Which of 10 tin-doped crystals has a maximum gap near the Fermi level of 1.18 eV, within 0.10 eV? To find out, the maximum gap near the Fermi level is calculated with PBEsol in the unnamed code, one candidate at a time.

The table shows the distance to the site's neighbours for every candidate, taken from earlier calculations.

| candidate | crystal structure | defect | mean distance to neighbours (Å) |
|---|---|---|---|
| Al3In4Sb7 | Cm | Sn-doped, cell of 42 atoms | 2.7525 |
| Al3CuP2Se2 | P-4m2 | Sn-doped, cell of 32 atoms | 2.5718 |
| Ga2InP3 | I-4m2 | Sn-doped, cell of 30 atoms | 2.5303 |
| ZnSiP2 | I-42d | Sn-doped, cell of 32 atoms | 2.4729 |
| YTaO4 | P2/c | Sn-doped, cell of 24 atoms | 2.0952 |
| La2Ti2O7 | Fd-3m | Sn-doped, cell of 44 atoms | 2.0744 |
| ZnO | wurtzite | Sn-doped, cell of 36 atoms | 2.1574 |
| CrClO | – | Sn-doped, sheet, cell of 24 atoms | 2.2679 |
| LaAlO3 | Imma | Sn-doped, cell of 40 atoms | 2.0080 |
| LiTa2AgO6 | R3 | Sn-doped, cell of 40 atoms | 2.0602 |

Among tin-doped crystals, a larger distance to the site's neighbours has mostly gone with a smaller maximum gap near the Fermi level in earlier results, and the search uses this to pick candidates.

The first candidate is Sn-doped LaAlO3, with a maximum gap near the Fermi level of 3.73 eV. The result is too high. Aiming lower, we pick a candidate with a larger distance to the site's neighbours, namely Sn-doped ZnSiP2 with 2.4729 Å, and obtain 1.16 eV. This is the crystal the search was looking for, found after two runs.